## Locating the biaxial strain in the (001) plane that sets the density of NiCu9Pt2 (Cmmm)

Calculations with EAM in LAMMPS 22 Jul 2025 were used to find the biaxial strain in the (001) plane at which NiCu9Pt2 (Cmmm) has a density of 11.86 g/cm³, within 0.02 g/cm³. No setting other than 0, +1.5, +3 and +4.5 % is accessible to the calculations.

A first calculation at 0 % yielded 12.11 g/cm³. So far the result is too high. It is known that stretching a crystal usually lowers its density. The search therefore moves to +3 %. There the value is 11.87 g/cm³. This meets the tolerance. In total, the search required two runs.